The aim is to find the biaxial strain in the (10-10) plane at which the mean nearest-neighbour distance of MoSiC2 (P6_3mc) reaches 1.918 Å, within 0.001 Å. This is determined by a series of PET-OMat-S calculations in UPET. Calculations are available only at the following settings: -1, 0, +1 and +2 %.

The search begins at 0 %, where the result is 1.929 Å. The result up to this point is too high. Given that stretching a crystal usually moves its atoms apart, the setting -1 % is examined next. It gives 1.918 Å. This is within the tolerance around the target, and no further runs are needed. The search required two runs in total.